Using PBE+D3(BJ) in VASP 6.6.1, I calculate the substitution energy of one candidate at a time until one of 12 nitrogen-doped crystals reaches 2.99 eV, within 0.08 eV.

The following table lists the distance to the site's neighbours for every candidate, as known from earlier calculations.

| candidate | crystal structure | defect | mean distance to neighbours (Å) |
|---|---|---|---|
| SnS2 | P6_3mc | N-doped, cell of 24 atoms | 2.22 |
| HfSnO4 | P-3m1 | N-doped, cell of 24 atoms | 2.13 |
| Sn4SeS7 | Pm | N-doped, cell of 24 atoms | 2.22 |
| GeSeS | P3m1 | N-doped, cell of 27 atoms | 1.96 |
| HfS2 | CdI2 type | N-doped, +1.6% biaxial strain in the (0001) plane, cell of 27 atoms | 2.05 |
| TiMoS4 | P-6m2 | N-doped, cell of 24 atoms | 1.92 |
| WSeS | P-6m2 | N-doped, cell of 24 atoms | 2.00 |
| Ga4TeSe2S | P3m1 | N-doped, cell of 32 atoms | 1.96 |
| GaInTeSe | P3m1 | N-doped, cell of 32 atoms | 2.15 |
| NbWS4 | P-6m2 | N-doped, cell of 24 atoms | 2.02 |
| Al2SeS | P-6m2 | N-doped, cell of 32 atoms | 1.88 |
| PtRhO4 | P3m1 | N-doped, cell of 24 atoms | 1.97 |

Within nitrogen-doped crystals, the earlier data show that a larger distance to the site's neighbours usually means a higher substitution energy. This guides which crystal I look at next.

My first calculation is for N-doped GaInTeSe, and it gives 2.59 eV.

That is too low, so I turn to a crystal with a larger distance to the site's neighbours: N-doped SnS2, whose distance to the site's neighbours is 2.22 Å. It gives 2.95 eV.

So this is the crystal the search was after, and I stop here.